**Selection of a crystal by minimum direct gap among crystals of space group Pmn2_1**

Among 13 crystals of space group Pmn2_1, one with a minimum direct gap of 0.817 eV (tolerance 0.050 eV) is sought. Each candidate is calculated in turn at the PBE level in GPAW. All calculations used geometries relaxed beforehand with rev-vdW-DF2.

Candidates and their known mean atomic masses:

| candidate | mean atomic mass (u) |
|---|---|
| Ge2IN | 71.54 |
| Sn2SeS | 87.11 |
| Sn2AsBr | 98.06 |
| SnPbTeS | 121.39 |
| Ge2BrN | 59.79 |
| PbO | 111.60 |
| Ge2NF | 44.57 |
| GeO | 44.31 |
| SnPbTeSe | 133.12 |
| Pb2SeS | 131.36 |
| WMoO6 | 46.97 |
| Ge2PBr | 64.03 |
| Ge2NCl | 48.68 |

Among crystals of space group Pmn2_1, a higher mean atomic mass has mostly been found together with a smaller minimum direct gap in earlier results. This trend is used to select candidates. Ge2PBr is calculated first and gives 1.162 eV. Since the value is above the target, Sn2AsBr is chosen next for its higher mean atomic mass of 98.06 u. It yields 0.723 eV. From a straight line through the two most recent results, the target lies at a mean atomic mass of about 90.77 u. The next run is therefore Sn2SeS (mean atomic mass 87.11 u), giving 0.788 eV. This crystal is the one sought, and the search ends.